Screening crystals of space group P6/mmm that contain silicon by density

The search covers 9 crystals of space group P6/mmm that contain silicon. The goal is a density within 0.2 g/cm³ of 5.7 g/cm³, computed with r2SCAN in the unnamed plane-wave code for one candidate after another.

The mean atomic mass of each candidate is known in advance and given below.

| candidate | mean atomic mass (u) |
|---|---|
| LiHgSi12 | 39 |
| NbSi2 | 50 |
| Ni6MoSi6 | 47 |
| YSi2 | 48 |
| SrSi2 | 48 |
| LaPd2Si3 | 73 |
| Ru6MoSi6 | 67 |
| BaSi2 | 64 |
| WSi2 | 80 |

Among crystals of space group P6/mmm that contain silicon, a higher mean atomic mass has mostly gone with a higher density in earlier results, and the search uses this.

The first calculation, for WSi2, gives a density of 9.7 g/cm³.

Since the value exceeds the target, we pick NbSi2, with a lower mean atomic mass of 50 u. Its result is 5.7 g/cm³.

The result meets the target, so this crystal ends the search.